**Locating the shear strain between [1-100] and [0001] at which Al5InN6 (P-3m1) reaches the wanted band gap**

Task for Al5InN6 (P-3m1): tune the shear strain between [1-100] and [0001] until the band gap hits 3.11 eV, within 0.02 eV. All runs use PBE in FLEUR MaX-R8.1. We take structures that were relaxed beforehand with LDA, not with the method of these calculations. We can run the calculations only at 0, +1.8, +3.6 and +5.4 %.

Starting point 0 %. Result: 3.22 eV. Since the first run already uses an extreme setting and its value is too high, the search can only move one way. +3.6 % is next and gives 2.98 eV.

We fit a straight line to the last two runs, which hits the target near +1.7 %. The run at +1.8 %, closest to that, gives 3.10 eV. This meets the target of 3.11 eV, so no further runs are needed.